## Finding the biaxial strain in the (001) plane that gives MnCoNiPt (Pmmm) a chosen net spin moment per atom

We look for the biaxial strain in the (001) plane at which the net spin moment per atom of MnCoNiPt (Pmmm) reaches 1.481 μB within 0.007 μB, and answer this with PBE calculations in VASP. The available settings are 0, +1.5, +3 and +4.5 %, and no others.

At +4.5 %, the first run yields 1.557 μB. A first result above the target at the outermost setting leaves only one direction open. The search therefore turns to +3 % and finds 1.525 μB. A linear estimate from the last two runs places the target near +0.9 %. We run at +1.5 %, the closest setting available, and obtain 1.484 μB. This meets the target: at +1.5 %, the result is 1.484 μB, after three runs in total.